For Cd5Te4S (R3m), we are looking for the share of Te replaced by Se that gives a lattice parameter b of 4.585 Å within 0.010 Å. Each run is a PET-OMat-S calculation in UPET 0.3.1. For now, the set of settings we can run is limited to 0, 25, 62.5, 75 and 100 %.

At 25 %, the starting point, the result is 4.528 Å. Since the value is too low and one run can't show the direction, we checked 75 % as well, which gives 4.409 Å. The linear estimate from the two most recent runs is about 1 %, so we went to the nearest available setting, 0 %. That gives 4.588 Å. That result falls inside the tolerance, which completes the search.